Finding the strain along [0001] under uniaxial stress that gives RbLuSe2 (R-3m) a desired transverse strain

To find out which strain along [0001] under uniaxial stress gives RbLuSe2 (R-3m) a transverse strain of −0.73 %, within 0.08 %, we carry out a series of SevenNet-0+D3(BJ) calculations in SevenNet 0.13.0. Calculations are available only at the following settings: -3, -1.5, +1.5 and +3 %.

Starting at −1.5 %, the result is 0.43 %. With the result too high, we can rely on a simple physical fact: a crystal that is stretched in one direction usually shrinks across it. The setting that this suggests next is +1.5 %, and it gives −0.40 %. Following a straight line through the previous two results leads to about +2.7 %, so the next run is at +3 %. It gives −0.76 %. Since this agrees with −0.73 % within the tolerance, the search is complete after three runs.